A minimum direct gap of 1.6 eV, to within 0.1 eV, is sought among 10 crystals of space group Pmm2. One candidate at a time is calculated with PBE in GPAW 26.7.0. Prior to these calculations, all structures were relaxed using PBEsol. The mean atomic mass of each candidate is already known and is listed below.

| candidate | mean atomic mass (u) |
|---|---|
| MgZnHg2S4 | 77 |
| ZrHf2TiO8 | 52 |
| Cd3HgTe3S | 119 |
| MgCdSeS | 62 |
| AlGa5As6 | 69 |
| MgZnHg2Se4 | 101 |
| GaInAsP | 73 |
| MgZnHg2Te4 | 125 |
| AlGaSbAs | 73 |
| NaScHf2O6 | 52 |

In earlier results for crystals of space group Pmm2, the mean atomic mass and the minimum direct gap mostly change in opposite directions: a higher mean atomic mass is accompanied by a smaller minimum direct gap. The choice of candidates follows this trend.

Starting with ZrHf2TiO8, the result is 2.4 eV. As the value lies above the target, AlGa5As6 is selected, having a higher mean atomic mass of 69 u. It gives 0.7 eV. By a straight line through the last two points, the target lies near a mean atomic mass of 60 u. MgCdSeS, with 62 u, comes closest and gives 1.7 eV. The target, 1.6 eV, is met by this crystal, which is therefore the one sought.